At what pressure does the minimum direct gap of CaS (rock salt) come to 2.94 eV, give or take 0.01 eV? This search answers the question with LDA calculations run in CP2K 2026.2. Runs are available at 0, 1, 2, 3 and 4 GPa and at no other settings.

Starting at 3 GPa, we get a result of 2.91 eV.
That is below the target. To learn which way to go we need a second point, and at 4 GPa the result is 2.88 eV.
From the last two results, a linear estimate places the target at roughly 2.0 GPa. The run at 2 GPa, the nearest available setting, yields 2.94 eV.
That is within the tolerance, and the search stops here, after three runs in total.